I ask at which share of As replaced by P the lattice parameter c of CaCdAsCl (P-6m2) reaches 5.956 Å, within 0.006 Å, and answer this with PBE+D4 calculations in CP2K 2026.2. Calculations were feasible at 0, 25, 50, 75 and 100 % and at no other setting.

At 25 %, the first calculation yields 5.984 Å. Since the result is too high and one run does not indicate the direction, I add a run at 75 %, which gives 5.919 Å. A straight line through the last two runs reaches the target at about 47 %. The nearest available setting is 50 %, which gives 5.952 Å. This matches the target of 5.956 Å within the tolerance, so I stopped the search after three runs.